Problem: for LaScO3 (P6_3/mmc), which strain along [0001] under uniaxial stress brings the volume per atom to 15.354 Å³ within 0.008 Å³? Each trial is a MACE-MPA-0 calculation in MACE 0.3.16. Only the settings 0, +1, +2 and +3 % can be used for runs.

We begin at 0 % and obtain 15.244 Å³. With the value too low and given that stretching a crystal usually gives it more volume, the search moves to +1 %. Result: 15.297 Å³. A linear estimate gives about +2.1 %. The nearest setting that can be run is +2 %. It gives 15.353 Å³. The result meets the target 15.354 Å³ within the tolerance, so no further run is needed.